Among 12 films that contain antimony, we looked for one with an ionisation energy of 4.3 eV, within 0.1 eV. The ionisation energy was calculated with r2SCAN+D4 in VASP, candidate by candidate. We did not relax the structures here. That had been done earlier with PBEsol. The band gap of every candidate was already known from earlier calculations. Here they are.

| candidate | crystal structure | film | band gap (eV) |
|---|---|---|---|
| B10Sb2P3N5(11-20) | – | 7 Å, Sb at the surface | 0.70 |
| KCdSb(100) | P4/nmm | 11.9 Å | 0.48 |
| GaInSb2(100) | Pmn2_1 | 8.9 Å | 1.20 |
| GaIn2Sb3(100) | I-4m2 | 9.0 Å | 0.73 |
| AlGa4Sb5(11-20) | R3m | 8.7 Å | 0.79 |
| BiSb3Te4Se2(010) | Cm | 4.2 Å | 1.54 |
| InAlSb2(11-20) | P3m1 | 8.9 Å | 1.25 |
| In4SbPN2(100) | – | 8 Å, Sb at the surface | 1.27 |
| SrZn2Sb2(10-11) | P-3m1 | 10.4 Å | 0.54 |
| GaIn2SbAs2(11-20) | P3m1 | 4.3 Å | 1.63 |
| Rb3Sb(0001) | P6_3/mmc | 22.3 Å | 0.52 |
| In2SbAs(110) | – | 9 Å, Sb at the surface | 0.92 |

For films that contain antimony, earlier data linked band gap and ionisation energy. A larger band gap mostly came with a higher ionisation energy. That guided which candidate we tried.

First came BiSb3Te4Se2(010). Its ionisation energy was 5.0 eV.

Above the target. A crystal with a smaller band gap was needed. We took InAlSb2(11-20) (1.25 eV), which gave 5.1 eV.

Against the rule of thumb, InAlSb2(11-20) took us further from the target. Clearly band gap was not the only factor. The search continued. To bring the value down, In2SbAs(110) is taken next, since its band gap is smaller (0.92 eV). The result is 4.7 eV.

We drew a straight line through the last two results. It reached the target at a band gap of about 0.59 eV. The closest remaining candidate was SrZn2Sb2(10-11) (0.54 eV). It gave 4.3 eV.

That result lay within the tolerance. This was the crystal looked for, found after four runs.